GePb3C2 (P3m1) and pressure: a step-by-step search for a wanted lattice parameter a

Our question is at what pressure the lattice parameter a of GePb3C2 (P3m1) reaches 3.6308 Å, allowing a tolerance of 0.0030 Å. To answer it, we run calculations with LDA in VASP. Only 0, 1, 2 and 3 GPa are available as settings for the runs, and any answer must be chosen from among them.

The first run is made at 1 GPa and gives a value of 3.6475 Å. With a value that is too high, we can use what physics tells us to pick the next setting. In this case pressure usually shortens the lattice parameters, which points toward 2 GPa, and that setting gives 3.6288 Å. That result is close enough to the target, 3.6308 Å, and the search ends after two runs. Interpolating between the calculated points, we estimate that the value would be exactly 3.6308 Å at roughly 1.89 GPa.